The search asks which of 8 crystals of space group Fm-3m has a transverse speed of sound of 4.2 km/s, within 0.1 km/s. The transverse speed of sound is calculated with PBEsol in VASP, one candidate at a time.

Values of the mean nearest-neighbour distance for all candidates, taken from earlier calculations, appear in the following table.

| candidate | mean nearest-neighbour distance (Å) |
|---|---|
| Ba2CoWO6 | 2.13 |
| Li3Sb | 2.81 |
| Ta3Fe | 2.73 |
| Sc6In2CN | 2.41 |
| K2PtCl6 | 2.56 |
| Sr6SnO8 | 2.35 |
| Rb2TaNbO6 | 2.18 |
| TaFe3 | 2.52 |

In earlier results for crystals of space group Fm-3m, a lower transverse speed of sound mostly appears together with a larger mean nearest-neighbour distance, and the search used this relation to decide which candidates to calculate.

A first calculation, for Ta3Fe, returns 2.2 km/s.

Being below the target, this calls for a smaller mean nearest-neighbour distance. The next candidate is therefore Rb2TaNbO6, whose mean nearest-neighbour distance of 2.18 Å leads to 4.3 km/s.

This crystal is therefore the one the search was looking for, found after two runs.